Search log for LiF (rock salt): which isotropic strain gives a band gap of 8.81 eV, with a tolerance of 0.05 eV? Each point is a PBE calculation in the unnamed code. Available settings for the runs: -3, -2.5, -2, -1.5, -1, -0.5, 0, +0.5, +1, +1.5, +2, +2.5 and +3 %, and no others.

First run at +2 %: 8.34 eV. This falls short of the target, but a single result does not fix the direction, so the second calculation is placed at +3 %. It comes out at 8.11 eV. The target should fall at about -0.04 %, going by a straight line through the last two runs. 0 % is the nearest available choice and gives 8.83 eV. Close enough to 8.81 eV. Done after three runs.